Among 8 films that contain cadmium, the one with a surface energy of 0.480 J/m² is to be found, to within 0.007 J/m². The candidates are calculated one at a time in CP2K with PBE+D3(BJ). The table below gives the mean nearest-neighbour distance for each candidate, as obtained in earlier calculations.

```json
[
  {"candidate": "CdSnS2(110)", "crystal structure": "P4/mmm", "film": "5.6 Å", "mean nearest-neighbour distance (Å)": 2.6353},
  {"candidate": "CdSiAs2(11-20)", "crystal structure": "R3m", "film": "6.1 Å", "mean nearest-neighbour distance (Å)": 2.4269},
  {"candidate": "CaCdAsBr(11-20)", "crystal structure": "P-6m2", "film": "9.6 Å", "mean nearest-neighbour distance (Å)": 2.7325},
  {"candidate": "ZnCdTe2(110)", "crystal structure": "I-42d", "film": "8.9 Å", "mean nearest-neighbour distance (Å)": 2.6724},
  {"candidate": "ZnCdSeS(11-20)", "crystal structure": "R3m", "film": "6.1 Å", "mean nearest-neighbour distance (Å)": 2.3802},
  {"candidate": "CdS(10-10)", "crystal structure": "wurtzite", "film": "7.1 Å", "mean nearest-neighbour distance (Å)": 2.4872},
  {"candidate": "CdSe(10-10)", "crystal structure": "wurtzite", "film": "11.2 Å", "mean nearest-neighbour distance (Å)": 2.6218},
  {"candidate": "CaCd2P2(11-20)", "crystal structure": "P-3m1", "film": "4.3 Å", "mean nearest-neighbour distance (Å)": 2.6624}
]
```

For films that contain cadmium, the mean nearest-neighbour distance and the surface energy have mostly moved in opposite directions in earlier results: a larger mean nearest-neighbour distance went with a lower surface energy. The next candidate is chosen on this basis. The search is started with CdSe(10-10). Its surface energy comes out as 0.406 J/m². This result is too low, so a crystal with a smaller mean nearest-neighbour distance is chosen next: CdSiAs2(11-20), whose mean nearest-neighbour distance is 2.4269 Å. It gives 0.484 J/m². With this crystal the target is reached, so no further candidates need to be calculated.